The share of Ca replaced by Li at which the lattice parameter a of Ca (fcc) reaches 4.80 Å, within 0.06 Å, is determined from PBE calculations performed with Quantum ESPRESSO. Only the settings 0, 25, 75 and 100 % were accessible to the calculations.

The search is started at 25 %, where 5.32 Å is obtained.

This exceeds the target, and with only one run available the direction of change is unknown. A run at 75 % gives 4.77 Å.

This satisfies the target of 4.80 Å: at 75 %, a value of 4.77 Å is obtained after two runs.